For CdSi2SnO6 (C2/c), the aim is to find the biaxial strain in the (001) plane at which the band gap comes to 3.162 eV, within 0.020 eV, using TPSS calculations in VASP. Prior to the calculations reported here, each structure was relaxed with r2SCAN. Only the settings -2.4, -1.2, 0, +1.2 and +2.4 % were available for the runs.

A first run is made at -2.4 % and gives 3.245 eV. A value that is too high at an end of the range leaves just one direction to go. So the search moves to 0 %. This run gives 3.078 eV. A straight line through the last two runs reaches the target at about -1.2 %. The nearest available setting is -1.2 %, and it gives 3.163 eV. This is within the tolerance, so the search ends here.

The table below lists all runs described above, in the order in which they were carried out.

<table>
<tr><th>strain (%)</th><th>band gap (eV)</th></tr>
<tr><td>-2.4</td><td>3.245</td></tr>
<tr><td>0</td><td>3.078</td></tr>
<tr><td>-1.2</td><td>3.163</td></tr>
</table>